Which of 10 films with (11-20) faces has a work function of 2.8 eV, within 0.1 eV? Candidates are calculated one at a time with PBEsol in SIESTA 5.4.2. The table below gives the mean nearest-neighbour distance of each candidate. All values come from earlier calculations.

```
candidate,crystal structure,film,mean nearest-neighbour distance (Å)
BaSrLa2(11-20),–,"8 Å, Ba at the surface",3.6787
Cs2TiPCl(11-20),P-6m2,8.5 Å,2.9789
MnNiAs2(11-20),–,"7 Å, Mn at the surface",2.3977
ZnCu(11-20),R-3m,3.9 Å,2.4946
BaSi2(11-20),CdI2 type,10.2 Å,2.7219
TiBeB(11-20),P-6m2,9.8 Å,2.0191
Al3NiCu(11-20),P3m1,4.1 Å,2.4348
CaGe2(11-20),R-3m,6.0 Å,2.6558
NiCu(11-20),R-3m,5.0 Å,2.3968
NiAs(11-20),–,"7 Å, Ni at the surface",2.3368
```

Earlier results are available for films with (11-20) faces. They show that the work function mostly falls as the mean nearest-neighbour distance rises, so a larger mean nearest-neighbour distance points to a smaller work function. This guides the selection.

1. The search starts with Cs2TiPCl(11-20), which gives 1.6 eV.
2. The result is below the target. A smaller mean nearest-neighbour distance is chosen next: ZnCu(11-20), with 2.4946 Å, which gives 3.7 eV.
3. The last two results, joined by a straight line, point to a mean nearest-neighbour distance of about 2.7022 Å. BaSi2(11-20) is nearest among those left (2.7219 Å) and gives 2.9 eV.

This crystal is the one that was sought. Its value matches the target of 2.8 eV within the tolerance.